For Ta2Ni3Ru2Si8 (R3m) I look for the biaxial strain in the (0001) plane that brings the volume per atom to 15.031 Å³ within 0.009 Å³. The runs are MACE-MPA-0 calculations done in MACE. For this question I am restricted to runs at 0, +0.5, +1 and +1.5 %.

Beginning with 0 %, I get 14.979 Å³. So far the result is too low. It is known that stretching a crystal usually gives it more volume. This points me to +0.5 %, and that run gives 15.037 Å³.

This meets the target of 15.031 Å³ within the tolerance, so no further run is needed. Interpolation between the runs puts exactly 15.031 Å³ at about +0.448 %.